Our aim is to tune the biaxial strain in the (001) plane until the volume per atom of Sb4Te3S3 (C2/m) equals 30.03 Å³ within 0.08 Å³, with every step computed using r2SCAN+D3(BJ) in the unnamed plane-wave code. Runs can be made at -2, -1, 0, +1 and +2 %, but not at values in between or beyond these.

We begin at +1 %, where the calculation yields 29.60 Å³. The result up to this point is too low. It is known that stretching a crystal usually gives it more volume, so the setting has to be shifted accordingly, and with +2 % the calculation gives 30.02 Å³. This meets the target of 30.03 Å³ within the tolerance, and so the search is finished.